To determine the pressure at which Sc2AlP3 (P-6m2) attains a lattice parameter c of 9.0552 Å, within 0.0100 Å, a series of PET-OMAD-S calculations was carried out in UPET. Only the settings 0, 2.5, 5, 7.5 and 10 GPa can be examined, as the runs are restricted to these values.

The first calculation, at 0 GPa, gives 9.2922 Å.

Because pressure usually shortens the lattice parameters, a result that is too high points to the side of the range where 5 GPa lies, and the run at that setting gave 9.1586 Å.

A straight line through the last two results reaches the target at about 8.9 GPa. The nearest available setting is 10 GPa, which gives 9.0522 Å.

This is close enough to the target of 9.0552 Å, and the search ended after three runs.

In the table below, the runs described above appear in the sequence in which they were performed.

```
pressure (GPa)	c (Å)
0	9.2922
5	9.1586
10	9.0522
```